## Finding a target formation energy among crystals of space group P4/mmm

The task is to find, among 14 crystals of space group P4/mmm, one with a formation energy of -0.887 eV/atom, within 0.100 eV/atom. Candidates are calculated one by one with PBEsol in CP2K. From earlier calculations, the mean nearest-neighbour distance is known for every candidate. It is listed below.

| candidate | mean nearest-neighbour distance (Å) |
|---|---|
| V3Re | 2.581 |
| TiCo2Ir | 2.575 |
| La2ScTiO6 | 2.136 |
| Al6Co3PtRu2 | 2.502 |
| CuPd2Sn | 2.789 |
| ZrNbN2 | 2.243 |
| Ca6AsPCl6 | 2.826 |
| NbInPb2O6 | 2.164 |
| Ba2ScTaO6 | 2.165 |
| YInN2 | 2.394 |
| Cr3Re | 2.506 |
| LaNbSn2O6 | 2.252 |
| NaSb | 3.288 |
| GeSnSe2 | 2.915 |

The choice rests on earlier results for crystals of space group P4/mmm. In these, the mean nearest-neighbour distance and the formation energy mostly rise together.

1. First candidate: CuPd2Sn, giving -0.262 eV/atom.
2. Since the result is too high, the next candidate has a smaller mean nearest-neighbour distance. This is V3Re, with 2.581 Å. Its result: -0.255 eV/atom.
3. For V3Re the value went the wrong way. The rule of thumb failed here. The mean nearest-neighbour distance is not the only factor. The search continues. Since the result is too high, the next candidate has a smaller mean nearest-neighbour distance. This is YInN2, with 2.394 Å. Its result: -0.860 eV/atom.

The tolerance is met, so this is the crystal we wanted.